# Search among crystals of space group P-3m1 for a given Fermi velocity

Target Fermi velocity: 4.26 ×10⁵ m/s, within 0.20 ×10⁵ m/s. Candidates: 12 crystals of space group P-3m1. Calculated one by one, r2SCAN+rVV10, VASP 6.6.1. Before these runs, all structures were relaxed with PBE. Mean atomic mass is already known for every candidate. Listed below.

| candidate | mean atomic mass (u) |
|---|---|
| CrAuTe2 | 126.04 |
| MnCrBi2 | 131.22 |
| SiSn | 73.40 |
| HfMoN2 | 75.61 |
| Ti2CN | 30.44 |
| NiPtSn2 | 122.80 |
| TaSn | 149.83 |
| InAuSn2 | 137.30 |
| MnCrSb2 | 87.61 |
| NiAuSn2 | 123.27 |
| TiMoN2 | 42.96 |
| TiSn | 83.29 |

Earlier results on crystals of space group P-3m1: mean atomic mass and Fermi velocity mostly rise together. A higher mean atomic mass usually means a higher Fermi velocity. This guides which candidate to try.

1. First candidate: CrAuTe2. Fermi velocity: 5.38 ×10⁵ m/s.
2. Over target, so lower mean atomic mass next. Candidate NiPtSn2, mean atomic mass 122.80 u. Result: 8.49 ×10⁵ m/s.
3. Result for NiPtSn2 went the wrong way. Mean atomic mass alone does not decide it. Continuing. Over target, so lower mean atomic mass next. Candidate TiMoN2, mean atomic mass 42.96 u. Result: 3.70 ×10⁵ m/s.
4. Under target, so higher mean atomic mass next. Candidate SiSn, mean atomic mass 73.40 u. Result: 4.36 ×10⁵ m/s.

So this crystal meets the target of 4.26 ×10⁵ m/s. Search finished after four runs.